## The strain along [010] under uniaxial stress at which CdSiGeSnO7 (P1) reaches a chosen uniaxial stress

At which strain along [010] under uniaxial stress does CdSiGeSnO7 (P1) have a uniaxial stress of -1.638 GPa, within 0.300 GPa? To find out, we run r2SCAN calculations in VASP at several settings. Here the available settings are -2.4, -1.2, +1.2 and +2.4 %, and results exist for no others.

We begin at +2.4 % and obtain 3.336 GPa. We know that more stretching needs more tensile stress. With the value so far too high, this tells us to continue with -1.2 %, and that run yields -1.615 GPa. This meets the target of -1.638 GPa within the tolerance, which ends the search.